Using r2SCAN in the unnamed code, I calculate the minimum direct gap of one candidate at a time until one of 10 crystals that contain silicon reaches 0.68 eV, within 0.10 eV. The following table lists the volume per atom for every candidate, as known from earlier calculations.

```json
[
  {"candidate": "SiGe15 (P3m1)", "volume per atom (Å³)": 22.617},
  {"candidate": "Ti2SiGeO8 (Immm)", "volume per atom (Å³)": 9.482},
  {"candidate": "Si4GeC5 (I-4)", "volume per atom (Å³)": 10.631},
  {"candidate": "Si13Ge (R3)", "volume per atom (Å³)": 20.324},
  {"candidate": "ZrSi4GeN8 (Pm)", "volume per atom (Å³)": 11.759},
  {"candidate": "LaYSi2O7 (C2)", "volume per atom (Å³)": 13.743},
  {"candidate": "SiGe8Sn (Cm)", "volume per atom (Å³)": 23.599},
  {"candidate": "Si7Sn (Cm)", "volume per atom (Å³)": 21.733},
  {"candidate": "ZrTiSi2O8 (Immm)", "volume per atom (Å³)": 9.700},
  {"candidate": "MoSiSn (P3_212)", "volume per atom (Å³)": 16.431}
]
```

Earlier results on crystals that contain silicon link a larger volume per atom to a smaller minimum direct gap in most cases, and I rely on that when picking candidates.

For Si13Ge, the first crystal I calculate, the result is 1.67 eV.

That is too high, so I turn to a crystal with a larger volume per atom: SiGe8Sn, whose volume per atom is 23.599 Å³. It gives 0.35 eV.

If I draw a straight line through the last two results, the target falls at a volume per atom of about 22.780 Å³. The closest remaining candidate is SiGe15, at 22.617 Å³, and it yields 0.15 eV.

Contrary to the rule of thumb, SiGe15 takes the value further from the target. Evidently the volume per atom does not decide everything, and I continue. Since the value is too low, I choose a crystal with a smaller volume per atom, namely Si7Sn at 21.733 Å³. Its result is 0.74 eV.

So this is the crystal the search was after, and I stop here.